Adjusting the mean nearest-neighbour distance of WS2 (single layer) by varying the share of S replaced by Se

Which share of S replaced by Se brings the mean nearest-neighbour distance of WS2 (single layer) to 2.4087 Å, within 0.0050 Å, was established by successive SCAN calculations with VASP 6.6.1. Only the settings 0, 16.7, 66.7, 83.3 and 100 % can be examined, as the runs are restricted to these values.

The value obtained at 83.3 %, the starting point, is 2.4629 Å. The value is too high, but the direction of the required change is not yet known. A calculation at 100 % gives 2.5192 Å. Drawing a straight line through the last two points suggests a setting of about 67 %. The calculation at 66.7 %, the nearest possible value, gives 2.4495 Å. A further step in the same direction, to 0 %, yields 2.3963 Å. According to a linear estimate from the last two runs, the target lies near 16 %. At 16.7 %, the nearest setting available, the calculation yields 2.4099 Å. That result falls within the tolerance, which brought the search to an end.